Question: what shear strain between [1-100] and [11-20] gives SnS2 (P6_3mc) a mean nearest-neighbour distance of 2.6095 Å, within 0.0010 Å? Runs at several settings with rVV10 in the unnamed code answer it. Only the following settings can be run: 0, +0.75, +1.5 and +2.25 %.

Run 1 is at 0 %. It gives 2.6232 Å. First run: extreme setting, value too high. Only the settings on one side remain, so +1.5 % comes next. Result: 2.6120 Å. The change went the right way, so we go on to +2.25 %. The result is 2.6065 Å. The search ends without a match. The target 2.6095 Å lies between the results for +1.5 % and +2.25 %, which are neighbouring settings, but neither result is within the tolerance. The closer one is +1.5 %, with 2.6120 Å. A straight line between the two results reaches the target at about +1.84 %.